**Selecting from crystals of space group P4/mmm that contain oxygen by density of states near the Fermi level**

Among 10 crystals of space group P4/mmm that contain oxygen, I searched for one whose density of states near the Fermi level is 0.788 states/eV per atom to within 0.010 states/eV per atom. Each candidate was calculated separately with revPBE in SIESTA 5.4.2. All structures used here had first been relaxed with PBEsol.

The table below lists the mean atomic mass of each candidate, which was already known.

| candidate | mean atomic mass (u) |
|---|---|
| La2ScTiO6 | 47 |
| FeCoO2 | 37 |
| HfRuSn2O6 | 61 |
| Ba2MnFeO6 | 48 |
| Ba2TiNbO6 | 51 |
| Ba2TaBiO6 | 76 |
| La2TiFeO6 | 48 |
| La2AlRuO6 | 50 |
| La2AlNiO6 | 46 |
| Ba2TaFeO6 | 61 |

I guide the choice by a trend seen in earlier results for crystals of space group P4/mmm that contain oxygen: those with a higher mean atomic mass mostly have a lower density of states near the Fermi level.

I started with La2TiFeO6 and obtained 0.393 states/eV per atom. Since the value falls short of the target, I took FeCoO2, whose mean atomic mass is lower at 37 u. The result was 0.787 states/eV per atom. This crystal is the one I was looking for.